Worked exercise: using r2SCAN in the unnamed plane-wave code, determine the share of P replaced by Sb for which the maximum zone-centre vibration frequency of GaP (zinc blende) equals 314.0 cm⁻¹ to within 7.0 cm⁻¹. The calculations can be carried out only at the following settings: 0, 12.5, 50, 87.5 and 100 %.

The first run, at 100 %, gives 223.4 cm⁻¹. With the first run made at a limit of the range and its value too low, settings on only one side are left for consideration. 87.5 % is selected next. The result is 292.9 cm⁻¹. We moved in the right direction but fell short, and the next run is therefore at 50 %. It yields 328.4 cm⁻¹. The search therefore ends without a setting that satisfies the tolerance. Settings 50 % and 87.5 % are neighbours and their results bracket 314.0 cm⁻¹, yet both miss it by too much. The best we can offer is 50 %, with 328.4 cm⁻¹, and a linear estimate puts the target at about 65 %.